**Finding the biaxial strain in the (110) plane that gives BaSrTi2O6 (P4/mmm) a specified density**

At which biaxial strain in the (110) plane does the density of BaSrTi2O6 (P4/mmm) come to 5.67 g/cm³, within 0.01 g/cm³? Calculations with r2SCAN, carried out in VASP, are used to answer this. The settings for which runs can be made are limited to -1.5, -1, -0.5 and 0 %. Values between or beyond these cannot be calculated.

A first run is made at 0 %. It gives 5.59 g/cm³. It is known that stretching a crystal usually lowers its density. As the value so far is too low, the next setting lies on the side this indicates, and the run at -0.5 % gives 5.63 g/cm³. The straight line through the two most recent results meets the target at roughly -1.00 %. At -1 %, the nearest setting available, the result is 5.67 g/cm³. This is within the tolerance, and the search ends here.